Targeting a specified Poisson's ratio in CdO (rock salt) through control of share of Cd replaced by Zn

This search seeks the share of Cd replaced by Zn for which CdO (rock salt) has a Poisson's ratio of 0.329, with a tolerance of 0.001. Each run is an r2SCAN calculation performed in the unnamed code. Within this study, a crystal can be evaluated at 0, 25, 50, 75 and 100 % only.

A first calculation is made at 25 % and returns 0.339. As the result exceeds the target and its dependence on the setting is not yet known, a second point is taken at 50 %, which gives 0.337. The last step brought the value closer but fell short, so the setting is advanced to 75 %. The result is 0.334. The last step moved in the right direction but not far enough. The next run is therefore made further on, at 100 %, and gives 0.329. This is within the tolerance around the target, and no further runs are needed. The search required four runs in total.